We look for a surface energy of 1.0 J/m², within 0.1 J/m², among 9 films that contain indium. The candidates are calculated one after the other with PET-OMAD-S, run in UPET.

Before we begin, it helps to see what is known. Earlier calculations give the following mean nearest-neighbour distances for the candidates.

```
candidate        crystal structure    film  mean nearest-neighbour distance (Å)
InTe(001)                rock salt  12.6 Å                                3.008
AlGaIn2N4(010)                  Cm   6.7 Å                                1.923
InAu3(100)                    Pmmn   7.1 Å                                2.904
YSc2InN4(100)                I-4m2  11.6 Å                                2.218
In2Pt(110)            antifluorite   6.8 Å                                2.723
Li5In4(11-20)                P-3m1   7.1 Å                                2.842
RbInTe2(101)                I4/mcm  11.3 Å                                2.963
GaIn2As3(11-20)               P3m1   6.4 Å                                2.538
AlInP2(11-20)                 P3m1   4.0 Å                                2.356
```

We can make use of earlier results for films that contain indium. In those, the mean nearest-neighbour distance and the surface energy mostly move in opposite directions, so a larger mean nearest-neighbour distance points to a lower surface energy. The search opens with InTe(001), whose surface energy turns out to be 0.2 J/m². Too low. To bring the value up, we move to a smaller mean nearest-neighbour distance. The next candidate is AlInP2(11-20) with 2.356 Å, and it gives 0.7 J/m². The last two results define a straight line. It reaches the target at a mean nearest-neighbour distance of roughly 1.965 Å, so we take AlGaIn2N4(010), with 1.923 Å. The result is 1.6 J/m². Drawing a straight line through the last two results, we expect the target near a mean nearest-neighbour distance of 2.212 Å. The closest remaining candidate is YSc2InN4(100) at 2.218 Å, and it gives 1.0 J/m². That value is near enough to the target, and we stop here with this crystal.